I searched 15 crystals of four elements for one with a volume per atom of 24.6 Å³, allowing 0.8 Å³ either way. The volume per atom of each candidate came from a separate PET-MAD-S 1.6+D3(BJ) calculation in UPET. Before starting, we already had the mean atomic mass for all candidates, given in the following table.

```
candidate     structure  mean atomic mass (u)
BaAgTeF          P4/nmm                  97.9
Cu6Hg3As4S12         R3                  66.7
LiZrCuS3           Cmcm                  43.0
HC4BrN              P-1                  20.4
Ga3In2As4P          R3m                  76.9
PtSnSe2S2          C2/m                  89.3
YAl3In2N6            Cm                  40.3
SrPbAsBr           Pmm2                 112.4
ScAl2InN4         I-4m2                  33.7
Ga3InAs2P2           Cm                  67.0
ScAl2Ga3N6         P3m1                  32.7
AlGaAu2S4           I-4                  77.4
Sr2H3Se6N         P-62m                  55.5
Cs2Cd2Br3Cl3       Pmm2                  83.7
Na4ZnCdS4          I222                  39.8
```

A helpful pattern from earlier work on crystals of four elements is that those with a higher mean atomic mass mostly have a larger volume per atom. We can use that to decide which candidate to try.

1. The search begins with SrPbAsBr. Its volume per atom is 42.8 Å³.
2. That is too high, so the next candidate should have a lower mean atomic mass: Sr2H3Se6N, with a mean atomic mass of 55.5 u. It gives 21.3 Å³.
3. The last two results, joined by a straight line, reach the target at a mean atomic mass near 64.2 u. Cu6Hg3As4S12 is the nearest remaining candidate, at 66.7 u, and comes out at 20.0 Å³.
4. This time the rule of thumb failed: Cu6Hg3As4S12 ended up further from the target. Clearly there is more to it than the mean atomic mass, but the search continues. Since the value falls short, the next candidate is Cs2Cd2Br3Cl3, whose mean atomic mass of 83.7 u is higher. The result is 30.9 Å³.
5. A straight line through the last two results puts the target at a mean atomic mass of about 73.9 u. Of the crystals left, Ga3In2As4P comes nearest (76.9 u), and it gives 24.2 Å³.

This crystal is the answer, since its result is within the tolerance of the target.